At which thickness of a film with (11-20) faces does the surface energy of Co2Ni2Pt (R3m) reach 2.432 J/m², within 0.001 J/m²? We answer this with PBEsol calculations in the unnamed code. The choice is limited to 3.9, 5.1, 6.4 and 7.7 Å, the only settings at which runs can be made.

The first run, at 5.1 Å, gives 2.434 J/m².

This is above the target, but one point does not give a direction. A second run at 3.9 Å gives 2.486 J/m².

Since the result got worse, the next run goes the other way, to 6.4 Å, which gives 2.432 J/m².

This is within the tolerance, so the search stops here.

For reference, the table gives every run in the order in which it was done.

| thickness (Å) | surface energy (J/m²) |
|---|---|
| 5.1 | 2.434 |
| 3.9 | 2.486 |
| 6.4 | 2.432 |